Matching a target maximum zone-centre phonon frequency without LO shift among crystals of space group P6_3mc

This search uses SevenNet-l3i5 in SevenNet to calculate the maximum zone-centre phonon frequency without LO shift of 10 crystals of space group P6_3mc, one at a time, until one comes to 128.77 cm⁻¹ within 30.00 cm⁻¹.

The table below gives the known mean atomic mass of each candidate.

| candidate | mean atomic mass (u) |
|---|---|
| ZnS | 49 |
| LaAuPb | 181 |
| Hg2SeS | 128 |
| TaGaC2 | 69 |
| MgZnSe2 | 62 |
| NbGaC2 | 47 |
| CaCdGeP2 | 57 |
| VGaC2 | 36 |
| RuWCN | 78 |
| SnSiO4 | 35 |

The choice is guided by a trend seen earlier for crystals of space group P6_3mc: those with a higher mean atomic mass tend to have a lower maximum zone-centre phonon frequency without LO shift. For the first candidate, NbGaC2, the calculated maximum zone-centre phonon frequency without LO shift is 808.67 cm⁻¹. That is too high, so a crystal with a higher mean atomic mass is next: Hg2SeS, whose mean atomic mass is 128 u. It gives 235.96 cm⁻¹. Too high, so the next pick has a higher mean atomic mass. That is LaAuPb, at 181 u, and it comes out at 109.75 cm⁻¹. This is the crystal we were looking for, found after three runs.